## A worked example: screening crystals that contain hafnium by band gap

Among 11 crystals that contain hafnium, we look for one whose band gap comes to 0.38 eV, allowing 0.03 eV either way. We calculate the band gap with LDA (VWN) in FLEUR, one crystal at a time. The atomic positions and cell shapes come from an earlier relaxation with r2SCAN+D3(BJ). For each candidate, the mean atomic mass is already available. The table below lists it.

| candidate | mean atomic mass (u) |
|---|---|
| HfS2 (CdI2 type) | 80.87 |
| HfSeS (P3m1) | 96.51 |
| HfTe2 (Pa-3) | 144.56 |
| ZrHf2S6 (P-31m) | 71.17 |
| Hf2Sn2SeS7 (P3m1) | 74.82 |
| Hf2Se3S (Pm) | 104.33 |
| HfSnS4 (P3m1) | 70.91 |
| HfSnS4 (P2/m) | 70.91 |
| HfSnSe2S2 (P2/m) | 86.54 |
| HfTeSe (P3m1) | 128.35 |
| HfPtTe4 (P2/m) | 147.33 |

Let us use what is already known about crystals that contain hafnium. For these crystals, earlier results show that a higher mean atomic mass mostly comes with a smaller band gap, and this helps us decide which candidate to try. We begin the search with HfTeSe. The result is 0.00 eV. Since the value is too low, a crystal with a lower mean atomic mass is chosen next. This is Hf2Se3S, with 104.33 u, and it gives 0.36 eV. Because this result is within the tolerance, this crystal is the one we were looking for.